Goal: find the biaxial strain in the (11-20) plane at which the density of In2O3 (R-3c) equals 7.28 g/cm³ to within 0.01 g/cm³. Method: LDA calculations in CP2K. The available settings are -1.5, -0.75, 0, +0.75 and +1.5 %. Values between them cannot be run.

The first run, at 0 %, gives 7.34 g/cm³.

At this point the result is too high. It is known that stretching a crystal usually lowers its density. Applying this, the next setting is +0.75 %, and the run gives 7.28 g/cm³.

The value is close enough to the target of 7.28 g/cm³, so no further run is needed.